Looking through crystals that contain germanium for a crystal of the right minimum direct gap

We want to find, among 12 crystals that contain germanium, one with a minimum direct gap of 2.3 eV (within 0.1 eV). Each candidate is calculated in turn using BEEF-vdW in VASP 6.6.1. The mean nearest-neighbour distance values below come from earlier calculations, one for each candidate.

| candidate | structure | mean nearest-neighbour distance (Å) |
|---|---|---|
| SiGeO4 | I4_1md | 1.798 |
| ZnBeGe2N4 | I-4 | 1.861 |
| CdGeP2 | I-42d | 2.427 |
| HfTiGe2O8 | I-4 | 1.843 |
| ZrHfGe2O8 | I-4 | 1.854 |
| MgBeGe2As4 | I-4 | 2.395 |
| Sc2Ge2O7 | C2/m | 1.827 |
| HfGe2SnO8 | I-4 | 1.854 |
| Ge2N2O | Cmc2_1 | 1.809 |
| MgCdGe2P4 | I-4 | 2.416 |
| Hf2GeN4 | I-42d | 1.932 |
| Si7Ge | R3m | 2.369 |

Earlier results for crystals that contain germanium suggest that a larger mean nearest-neighbour distance usually goes with a smaller minimum direct gap, and we use that to guide the choice.

Starting with MgBeGe2As4, the calculated minimum direct gap is 0.6 eV. Since the result is too low, I moved to a crystal with a smaller mean nearest-neighbour distance, namely Hf2GeN4 (1.932 Å), which gives 1.8 eV. That falls short, so the next candidate is Ge2N2O, with a smaller mean nearest-neighbour distance of 1.809 Å. Its result is 2.8 eV. Drawing a straight line through the last two points, the target corresponds to a mean nearest-neighbour distance near 1.871 Å. The nearest remaining crystal is ZnBeGe2N4 (1.861 Å), which gives 2.3 eV. That is within tolerance, so this crystal is the answer to the search.